# Solving for the share of Cu replaced by Pd at which Cu4Ag3Pt (Pmm2) reaches a target lattice parameter c

We seek the share of Cu replaced by Pd at which Cu4Ag3Pt (Pmm2) has a lattice parameter c of 7.720 Å, within 0.008 Å. The calculations use EAM in LAMMPS. The search is limited to the settings 0, 6.25, 12.5 and 25 %.

At 0 %, the first run yields 7.631 Å. An extreme setting was tried first. The value there is too low. Only one direction is left open. Setting 12.5 % is run next. It yields 7.717 Å. This matches the target of 7.720 Å within the tolerance. The search ends after two runs.